This search targets a film height of 3.358 Å, within 0.005 Å, for WMo3Se7S (single layer), varying the biaxial strain in its plane. All runs use SevenNet-0 in SevenNet 0.13.0. Runs can be performed at -2, -1, 0, +1 and +2 %, and at no other setting.

A first calculation at 0 % gives 3.396 Å. The value is too high. One run does not indicate the direction, so a second run follows at +1 %, giving 3.371 Å. The last step went in the right direction but not far enough. The next run, further on at +2 %, gives 3.347 Å. Neither +1 % nor +2 % gives a result within the tolerance of the target value, although the target of 3.358 Å lies between their results and no setting lies between them. The best available result is 3.347 Å, at +2 %. By linear interpolation, the target would be reached near +1.5 %.